Selecting a crystal by maximum zone-centre phonon frequency without LO shift among crystals of space group P3m1

We seek, among 11 crystals of space group P3m1, one whose maximum zone-centre phonon frequency without LO shift is 251.4 cm⁻¹ within 20.0 cm⁻¹, calculating the maximum zone-centre phonon frequency without LO shift of one candidate at a time with r2SCAN in the unnamed code. The volume per atom of each candidate is known from earlier calculations:

\begin{tabular}{lr}
\hline
candidate & volume per atom (Å³) \\
\hline
GaIn5P6 & 24.85 \\
GaIn3P4 & 24.38 \\
GaIn5N6 & 14.89 \\
SiGe2Pb3 & 31.27 \\
Zn3HgS4 & 21.03 \\
SiGe2Sn3 & 28.25 \\
GaIn5Sb6 & 34.21 \\
Mg2ZnCdO4 & 12.87 \\
MgZn2O3 & 11.81 \\
SiGe2C3 & 11.38 \\
GaIn3N4 & 14.53 \\
\hline
\end{tabular}

Earlier results for crystals of space group P3m1 show that those with a larger volume per atom mostly have a lower maximum zone-centre phonon frequency without LO shift. This guides the choice among the candidates.

Run 1, GaIn3N4: 670.1 cm⁻¹. Too high, so a crystal with a larger volume per atom is next: SiGe2Pb3, with volume per atom 31.27 Å³. It gives 290.4 cm⁻¹. A straight line through the last two results puts the target at a volume per atom of about 32.99 Å³. Nearest among those left: GaIn5Sb6 (34.21 Å³), which gives 200.5 cm⁻¹. No crystal found. The volume per atom sought lies between 31.27 Å³ and 34.21 Å³, as follows from the results so far and the rule guiding the search. None of the remaining untried candidates has a volume per atom there. Closest value: 290.4 cm⁻¹, for SiGe2Pb3.